At which pressure does the volume per atom of AlInO3 (P6_3/mmc) come to 10.926 Å³, within 0.020 Å³? Calculations with SevenNet-0+D3(BJ) in SevenNet 0.13.0 are used to answer this. Calculations are available only at the following settings: 0, 1.5, 3 and 4.5 GPa.

A first calculation at 3 GPa gives 10.896 Å³. It is known that pressure lowers the volume per atom. With the current value too low, the next run therefore uses 0 GPa and returns 11.064 Å³. The results at 0 GPa and 3 GPa lie on either side of the target. A run at 1.5 GPa, between them, gives 10.979 Å³. Neither 1.5 GPa nor 3 GPa, which are neighbouring settings, gives a result within the tolerance, although the target of 10.926 Å³ lies between their values. The better of the pair is 3 GPa, giving 10.896 Å³. Interpolating linearly, the target would be met at about 2.5 GPa.